Calculations with PBEsol in the unnamed plane-wave code are performed on one candidate at a time to find which of 11 films that contain indium has a surface energy of 0.843 J/m², within 0.020 J/m². As a starting point, the mean nearest-neighbour distance of each candidate, as determined in earlier calculations, is shown below.

| candidate | crystal structure | film | mean nearest-neighbour distance (Å) |
|---|---|---|---|
| InAgO2(11-20) | R-3m | 8.2 Å | 2.063 |
| In2Ag3BiO6(010) | C2/m | 5.1 Å | 2.052 |
| GaIn2P3(11-20) | P3m1 | 6.1 Å | 2.432 |
| In4Te3O3(010) | Cm | 8.3 Å | 2.309 |
| InSb(001) | Pa-3 | 7.9 Å | 2.793 |
| Ga3InSbAs3(010) | Cm | 8.3 Å | 2.490 |
| In2CuAu3(110) | P4mm | 10.0 Å | 2.776 |
| Al2GaIn2P5(11-20) | R3m | 6.0 Å | 2.377 |
| InAuSn(11-20) | R-3m | 7.0 Å | 2.806 |
| YScInN3(110) | I4mm | 9.4 Å | 2.234 |
| YSc2In2N5(100) | C2/m | 4.7 Å | 2.122 |

The choice of candidates was guided by earlier results for films that contain indium, according to which those with a larger mean nearest-neighbour distance mostly show a lower surface energy. Calculation of InAuSn(11-20) as the first candidate yields 0.641 J/m². To raise the result, a crystal with a smaller mean nearest-neighbour distance is selected: In2CuAu3(110) (2.776 Å). Its calculation yields 0.582 J/m². Against the expected trend, In2CuAu3(110) gives a value further from the target. Evidently the mean nearest-neighbour distance is not the sole factor, and further candidates are examined. To raise the result, a crystal with a smaller mean nearest-neighbour distance is selected: GaIn2P3(11-20) (2.432 Å). Its calculation yields 0.745 J/m². A straight line through the last two results places the target at a mean nearest-neighbour distance of about 2.225 Å. Of the remaining candidates, YScInN3(110) comes nearest (2.234 Å) and gives 0.972 J/m². A straight-line estimate through the latest two results gives a mean nearest-neighbour distance of about 2.347 Å. Of the candidates not yet calculated, Al2GaIn2P5(11-20) lies nearest, at 2.377 Å, and yields 0.846 J/m². This crystal meets the target within the tolerance and is thus the one being looked for.